Screening of crystals of space group I-42d for a target band gap

The search concerns which of 9 crystals of space group I-42d has a band gap of 1.1 eV to within 0.1 eV. Candidates are evaluated one by one using PBE in GPAW. Prior to these calculations, all structures were relaxed with r2SCAN.

The candidates are listed below together with their known mean atomic masses.

| candidate | mean atomic mass (u) |
|---|---|
| CuBSe2 | 58 |
| InCuSe2 | 84 |
| ZnSiP2 | 39 |
| SiGe2Sn | 73 |
| AlAgS2 | 50 |
| AlCuSe2 | 62 |
| SiGe2Pb | 95 |
| GaCuSe2 | 73 |
| AgGaS2 | 60 |

For crystals of space group I-42d, it is known from earlier results that the band gap is mostly smaller where the mean atomic mass is higher. This relation is applied when candidates are chosen.

1. A value of 0.4 eV is obtained for SiGe2Sn, the first candidate.
2. A lower mean atomic mass is sought next because the value is too low, and CuBSe2, with a mean atomic mass of 58 u, gives 1.5 eV.
3. Taking a straight line through the preceding two results, a mean atomic mass near 63 u is predicted. Among the remaining crystals, AlCuSe2 (62 u) is nearest and yields 1.0 eV.

This crystal is therefore the one sought, and the search was ended after three runs.